Finding the strain along [11-20] under uniaxial stress that gives Al3Ga2P5 (R3m) its target minimum direct gap

This memo tracks a search: for Al3Ga2P5 (R3m), what strain along [11-20] under uniaxial stress brings the minimum direct gap to 1.671 eV within 0.020 eV? Each run uses PBEsol in ABINIT 10.8.3. The choice is restricted to the settings we can actually run, which are 0, +1.2, +2.4 and +3.6 %.

The first run, at +1.2 %, gives 1.797 eV. Since the result is too high and a single run gives no direction, we add a run at +3.6 %, which gives 1.564 eV. A linear estimate from the last two points puts the target near +2.5 %, so we run the closest setting, +2.4 %, and get 1.682 eV. Good enough: it is inside the tolerance band around 1.671 eV, so no further runs are needed.